**Screening crystals of three elements for a target density**

Which of 9 crystals of three elements has a density of 6.29 g/cm³, within 0.10 g/cm³? Runs with PBEsol in Quantum ESPRESSO 7.5 test one candidate at a time. The mean atomic mass is already known for each candidate:

```
candidate         structure  mean atomic mass (u)
Zr5HfN6               P-6m2                  59.9
Ca2SeS                P-4m2                  47.8
PdSiC          half-Heusler                  48.8
ZnGeO3                  R3c                  37.2
CdSiO3                 C2/m                  37.7
LaCoO3     cubic perovskite                  49.2
Ti2In3Au3              Amm2                 128.9
Ge3N2O3              Cmc2_1                  36.7
NbWO4                  Cmmm                  56.8
```

The choice uses a trend seen before in crystals of three elements. Crystals of this kind with a higher mean atomic mass mostly have a higher density.

The search starts with Zr5HfN6. Result: 8.49 g/cm³. Too high. So the next candidate has a lower mean atomic mass. This is Ge3N2O3, at 36.7 u. Result: 5.62 g/cm³. A linear estimate places the target near a mean atomic mass of 42.1 u. The next candidate is CdSiO3 (37.7 u), the closest of those remaining, with a result of 6.32 g/cm³. It matches 6.29 g/cm³ within the tolerance. The search ends with this crystal.